Sought: the pressure that brings the band gap of H4C9N2O (C2/m) to 1.03 eV, within 0.02 eV. Each run uses rVV10 in VASP. Runs are restricted to 0, 2, 4 and 6 GPa, and the search is confined to these settings.

At 0 GPa, the first calculation gives 1.39 eV.
The search began at the limit of the available settings, and the result there was too high. With only one direction left open, the next run took 2 GPa and returned 1.23 eV.
A linear estimate puts the target at roughly 4.5 GPa, so the next run is at 4 GPa, the closest setting. It gives 1.13 eV.
Drawing a straight line through the last two results puts the target near 6.0 GPa. The run at 6 GPa, the nearest setting, gives 1.04 eV.
This is within the tolerance. The search is complete after four runs.